At which strain along [001] under uniaxial stress does NbCrN2 (P4/mmm) have a mean nearest-neighbour distance of 2.092 Å, within 0.002 Å? The calculations below, done with PBEsol in VASP 6.6.1, answer this. Settings other than -0.8, 0, +0.8 and +1.6 % cannot be run.

The first run, at 0 %, gives 2.109 Å.

The value so far is too high. Since stretching a crystal usually moves its atoms apart, the next run was -0.8 %, which gave 2.092 Å.

That is within the tolerance of the target, so the search ends here.